**Matching of a target minimum optical phonon frequency within a set of crystals of four elements**

Which of 11 crystals of four elements has a minimum optical phonon frequency of 17.7 cm⁻¹, to within 2.0 cm⁻¹, is determined by calculating one candidate after another with PET-MAD-S 1.6 in UPET.

The candidates are listed below together with their bulk modulus, taken from earlier calculations.

```
candidate,bulk modulus (GPa)
AlGa3SbP3 (Amm2),68.60
Al3In3PN5 (P3m1),142.21
Sc4GaInN6 (C2/m),202.93
ScCu2IN2 (P-6m2),112.50
SrZrPt2Bi2 (R3m),64.57
Na4Au2SbAs (Amm2),25.97
AlGa4Sb3As2 (R3m),54.80
Cd4TeSeS2 (P3m1),50.21
Al2GaSb2P (Cm),58.75
Zr2Nb3C2N3 (I4mm),235.79
Ta2W2MoN5 (P3m1),287.89
```

Candidates were chosen with reference to earlier results for crystals of four elements, which show that a higher bulk modulus mostly goes with a higher minimum optical phonon frequency.

1. The calculation for Al3In3PN5, chosen as the first candidate, gives 46.3 cm⁻¹.
2. As the value exceeds the target, a candidate with a lower bulk modulus is chosen, namely Cd4TeSeS2 (50.21 GPa), which yields 17.7 cm⁻¹.

With 17.7 cm⁻¹, the value for Cd4TeSeS2 lies within the tolerance of the target of 17.7 cm⁻¹, and the search is concluded.